**Which biaxial strain in the (001) plane brings Co3Ir (Cmc2_1) to the wanted volume per atom**

Here is how I looked for the biaxial strain in the (001) plane that brings the volume per atom of Co3Ir (Cmc2_1) to 11.78 Å³, within 0.02 Å³. All runs used PET-OMat-S in UPET 0.3.1. Only -0.8, 0, +0.8 and +1.6 % are available as settings for these runs.

The run at 0 % came first, with 11.92 Å³.

With the current value too high, and given that stretching a crystal usually gives it more volume, the sensible next step was -0.8 %. It produced 11.79 Å³.

With that, the target of 11.78 Å³ is met within the tolerance, and the search is done.